TaNbCo6 (P-6m2): the strain along [0001] under uniaxial stress required for a specified volume per atom

To locate the strain along [0001] under uniaxial stress giving a volume per atom of 11.63 Å³ (within 0.02 Å³) for TaNbCo6 (P-6m2), a series of PBEsol calculations was run in VASP 6.6.1. The grid of settings comprised -2.4, -1.2, 0, +1.2 and +2.4 % only.

The first run, at 0 %, gave 11.51 Å³. The result was too low. It is known that stretching a crystal usually gives it more volume. The search therefore moved to +2.4 %, and this run gave 11.66 Å³. With the target between the values obtained at 0 % and +2.4 %, a run at the intermediate setting +1.2 % was performed, yielding 11.58 Å³. Between +1.2 % and +2.4 %, two adjacent settings, the results enclosed the target of 11.63 Å³, but neither came within the tolerance. The closer of the two was +2.4 %, which gave 11.66 Å³. By linear interpolation, the target would be reached at about +2.0 %.